Among 12 crystals of three elements, I look for one with a median optical transition energy of 5.1 eV, within 0.1 eV, calculating one candidate at a time with PBEsol in VASP. Here is the minimum direct gap for each candidate, as known from earlier calculations.

```
candidate         structure  minimum direct gap (eV)
ScAgO2                 R-3m                     2.69
SiPb6O8               F-43m                     2.31
LaAlO3     cubic perovskite                     3.52
SiC2N4                Pn-3m                     4.23
HfPbO3     cubic perovskite                     2.39
AlAgSe2               I-42d                     1.08
YAlO3      cubic perovskite                     3.40
CaWS4                I4_1/a                     0.83
LaGaO3     cubic perovskite                     3.56
ZrGeO3     cubic perovskite                     1.79
TiSnF6                Fm-3m                     2.47
Ba3PbO4                Amm2                     2.36
```

Among crystals of three elements, a larger minimum direct gap mostly goes with a higher median optical transition energy, according to earlier results. That guides which candidate I try. LaAlO3 goes first, at 8.6 eV. The value is too high. Next is AlAgSe2, with a smaller minimum direct gap of 1.08 eV, and it gives 4.9 eV. The result falls short, so a crystal with a larger minimum direct gap comes next. For ZrGeO3 (1.79 eV) I get 4.4 eV. The result for ZrGeO3 moves away from the target, against the rule of thumb, so the minimum direct gap is not all that counts. Since the result lies below the target, I pick SiPb6O8, whose minimum direct gap is larger at 2.31 eV. It gives 5.1 eV. It falls within the tolerance, so this crystal is the one, found after four runs.